This page tracks a search among 10 crystals that contain selenium. The goal is a minimum direct gap of 1.788 eV, give or take 0.050 eV. Candidates are calculated one by one with PBEsol in FLEUR. For all candidates, the mean atomic mass is known in advance:

```json
[
  {"candidate": "Pb5TeSe4 (C2/m)", "mean atomic mass (u)": 147.9},
  {"candidate": "Zn2TeSe (R3m)", "mean atomic mass (u)": 84.3},
  {"candidate": "Zn4SeS3 (P-43m)", "mean atomic mass (u)": 54.6},
  {"candidate": "MgZnSeS (Pmm2)", "mean atomic mass (u)": 50.2},
  {"candidate": "Na2ZnSe2 (Ibam)", "mean atomic mass (u)": 53.9},
  {"candidate": "LaCuSeO (P4/nmm)", "mean atomic mass (u)": 74.4},
  {"candidate": "MgPbSeS (R3m)", "mean atomic mass (u)": 85.6},
  {"candidate": "Na2CdSe2 (Ibam)", "mean atomic mass (u)": 63.3},
  {"candidate": "MgCd3Se2S2 (Cm)", "mean atomic mass (u)": 72.9},
  {"candidate": "AgBiSe2 (R-3m)", "mean atomic mass (u)": 118.7}
]
```

In earlier results for crystals that contain selenium, candidates whose mean atomic mass is higher mostly have a minimum direct gap that is smaller. We rely on this when choosing.

Candidate 1 is Zn2TeSe. It gives 0.510 eV.

Below target. The next choice is MgZnSeS, with a lower mean atomic mass of 50.2 u. Its result is 1.974 eV.

A straight line through the last two points hits the target near a mean atomic mass of 54.5 u. The best remaining match is Zn4SeS3, at 54.6 u. Its result is 1.788 eV.

This crystal matches the target within the tolerance. The search is done.